Among 10 crystals of two elements, we search for a minimum direct gap of 1.394 eV, with a tolerance of 0.040 eV. The minimum direct gap is calculated for one candidate after another, with LDA in Quantum ESPRESSO 7.5. Before these calculations, the structures had been relaxed with a different method, r2SCAN+D3(BJ).

Below is the known mean atomic mass for each candidate.

```
candidate	structure	mean atomic mass (u)
SiI4	P-43m	107.1
CI4	C2/c	103.9
SiH	P-3m1	14.5
TeI	Aea2	127.2
HfSe2	CdI2 type	112.1
InS	P6_3/mmc	73.4
WSe2	P6_3/mmc	113.9
AlSe	C2/m	53.0
CuI	P3m1	95.2
SCl	Aea2	33.8
```

For crystals of two elements, earlier results show that the mean atomic mass and the minimum direct gap mostly move in opposite ways. So a higher mean atomic mass points to a smaller minimum direct gap. I chose candidates with this in mind.

1. The first candidate is SCl. Its minimum direct gap comes out as 2.480 eV.
2. Since the result is too high, we look for a higher mean atomic mass. HfSe2 has 112.1 u. Its result is 1.405 eV.

This is within the tolerance. So this crystal is the one, found after two runs.